Which biaxial strain in the (0001) plane puts the mean nearest-neighbour distance of In4SbAsP2 (R3m) where we want it

At what biaxial strain in the (0001) plane does In4SbAsP2 (R3m) reach a mean nearest-neighbour distance of 2.6311 Å, to within 0.0006 Å? Calculations with PBE+D3 in CP2K can settle this. The choice is limited to -0.8, 0, +0.8 and +1.6 %, so any answer has to be one of those.

The run at 0 % is the starting point, and it yields 2.6265 Å.

The value so far is too low. Since stretching a crystal usually moves its atoms apart, the next setting to try is +0.8 %, and that gives 2.6307 Å. The result is within the tolerance around the target, which ends the search after two runs.